The aim is to find the strain along [010] under uniaxial stress at which KHf2BiO6 (Pmm2) has a density of 8.067 g/cm³, to within 0.009 g/cm³. Calculations use SevenNet-0 in SevenNet 0.13.0. Runs are possible only at -3, -1.5, 0, +1.5 and +3 %.

We start at -1.5 %. The result is 8.113 g/cm³.

The current result is too high. It is known that stretching a crystal usually lowers its density. This points to 0 %, which gives 8.066 g/cm³.

That is close enough to 8.067 g/cm³. No further runs are needed.